Which of 12 crystals of space group Cm has a band gap of 2.0 eV, within 0.2 eV? We calculate the band gap with HSE06 in VASP, one candidate at a time. The crystal structures were relaxed beforehand with a different method, r2SCAN.

Each candidate comes with a known mean atomic mass, listed here:

| candidate | mean atomic mass (u) |
|---|---|
| Sc3Al2InN6 | 32.31 |
| In4As3P | 89.38 |
| Ge2Bi2Te4S | 122.85 |
| Ge3Sb2Te3S3 | 85.49 |
| ZrHf4Ti3O4 | 84.40 |
| GaInAsN | 68.37 |
| Ba4Y2ScSbSe10 | 93.53 |
| ZrTi2GeO8 | 32.30 |
| Al6Sb3As2P | 59.00 |
| AlGa3As2P2 | 55.99 |
| AlGa3B2N6 | 28.48 |
| Cu4GeSnTe6 | 100.93 |

We can lean on earlier results for crystals of space group Cm. In those, crystals with a higher mean atomic mass mostly had a smaller band gap. The choice follows this trend. First candidate: ZrHf4Ti3O4. Its band gap is 0.0 eV. The result is too low. We move to a lower mean atomic mass and take Sc3Al2InN6 (32.31 u). It gives 2.4 eV. That is too high. So next we pick a crystal with a higher mean atomic mass: AlGa3As2P2, at 55.99 u. It gives 1.9 eV. This is the crystal we were looking for.